I looked for the biaxial strain in the (0001) plane at which GaInAsP (R3m) has a volume per atom of 24.50 Å³, within 0.06 Å³. The runs used PBEsol in VASP 6.6.1. Keep in mind that the settings are limited to 0, +1.2, +2.4 and +3.6 %.

At 0 %, the result was 24.06 Å³. The value is too low. From physics, stretching a crystal usually gives it more volume. So the next run uses +1.2 %. The result is 24.47 Å³. This lies within the tolerance of the target. The search took two runs.